## Searching among crystals of three elements for a chosen volume per atom

Among 11 crystals of three elements, I looked for one with a volume per atom of 12.788 Å³ within 0.700 Å³, calculating the volume per atom with r2SCAN in VASP for one candidate at a time. The mean atomic mass of each candidate is already known and is listed in the table below.

\begin{tabular}{lrr}
\hline
candidate & structure & mean atomic mass (u) \\
\hline
Cu2HgBr4 & I-42m & 92.47 \\
TaPt7Si8 & Pm & 110.70 \\
Si3Ge3N8 & R3 & 29.59 \\
Al4PN3 & R3m & 22.62 \\
NiSnO3 & R-3 & 45.08 \\
Ta5NbN6 & P-62m & 90.14 \\
CoIrSi4 & P4/mmm & 60.58 \\
Ni3RuSi8 & P4/mmm & 41.82 \\
HfTi2N3 & P-3m1 & 52.71 \\
LiAlTe2 & I-42d & 72.28 \\
ZrHf5S2 & C2 & 130.97 \\
\hline
\end{tabular}

For crystals of three elements, previous results indicate that the volume per atom is mostly larger when the mean atomic mass is higher. This guided my selection.

The search opened with ZrHf5S2, which yielded 20.753 Å³. The result lies above the target, which calls for a lower mean atomic mass. I took Cu2HgBr4, at 92.47 u, and its calculation gave 27.559 Å³. With Cu2HgBr4, the value went the wrong way, despite the rule of thumb. I conclude that the mean atomic mass is not all that counts, and I continued with the remaining candidates. With the result too high, I selected Al4PN3, which has a lower mean atomic mass of 22.62 u. It yielded 12.397 Å³. This crystal is therefore the one I was looking for.